# Which of the crystals of two elements has the wanted band gap

This section searches 9 crystals of two elements for a band gap of 8.2 eV, with a tolerance of 0.2 eV. The calculations use B1WC in VASP 6.6.1 and proceed candidate by candidate. A separate relaxation with HSE06+D3 supplied the crystal structures.

The table below lists the mean atomic masses of the candidates, which are already known.

<table>
<tr><th>candidate</th><th>structure</th><th>mean atomic mass (u)</th></tr>
<tr><td>Se2C</td><td>P4_2/mnm</td><td>56.65</td></tr>
<tr><td>SO2</td><td>Aea2</td><td>21.35</td></tr>
<tr><td>SnO</td><td>Cmce</td><td>67.35</td></tr>
<tr><td>HfSe2</td><td>CdI2 type</td><td>112.14</td></tr>
<tr><td>AsCl3</td><td>R-3</td><td>45.32</td></tr>
<tr><td>Se2C</td><td>Pnma</td><td>56.65</td></tr>
<tr><td>CO2</td><td>rutile</td><td>14.67</td></tr>
<tr><td>CO2</td><td>Pbcn</td><td>14.67</td></tr>
<tr><td>CO2</td><td>Pa-3</td><td>14.67</td></tr>
</table>

Among crystals of two elements, a higher mean atomic mass has in earlier results mostly gone together with a smaller band gap. The search draws on this tendency.

1. The search starts with HfSe2. The result is 1.2 eV.
2. Since the value is too low, the next candidate should have a lower mean atomic mass. For SO2 (21.35 u), the result is 4.4 eV.
3. The next candidate, CO2 (rutile), has a lower mean atomic mass of 14.67 u, since the last result was too low. It gives 8.3 eV.

The result falls within the tolerance around the target. This crystal is therefore the one looked for, found after three runs.